We want the longitudinal speed of sound of YNiSb (half-Heusler) to come to 4.41 km/s, give or take 0.04 km/s, and we look for the share of Ni replaced by Pt that does this. Each run is a PBE calculation in the unnamed plane-wave code. We can only run the calculation at the following settings: 0, 25, 50, 75 and 100 %.

Our first calculation is at 75 %. It gives 4.30 km/s.

That is too low, and from a single run we cannot tell which way to go. A second run at 50 % gives 4.44 km/s.

With this, we are within the tolerance of the target, and no further runs are needed.

If we interpolate between the runs, the value of exactly 4.41 km/s falls at about 55.4 %.